**Adjusting strain along [010] under uniaxial stress to reach a target uniaxial stress in CrPdO2 (C2/m)**

Using MACE-MPA-0 in MACE, runs on CrPdO2 (C2/m) are made at several values of strain along [010] under uniaxial stress until the uniaxial stress comes to -2.378 GPa, within 0.500 GPa. The accessible settings are limited to -3, -1.5, +1.5 and +3 %, and the answer is therefore confined to these values.

The series began at +1.5 %, with a result of 2.544 GPa. The present result is too high, and because more stretching needs more tensile stress, the appropriate side of the range is clear. The next run, at -1.5 %, returned -2.614 GPa. The target is thus met within the tolerance, and the search concludes. Interpolating between the runs, exactly -2.378 GPa would be reached at about -1.36 %.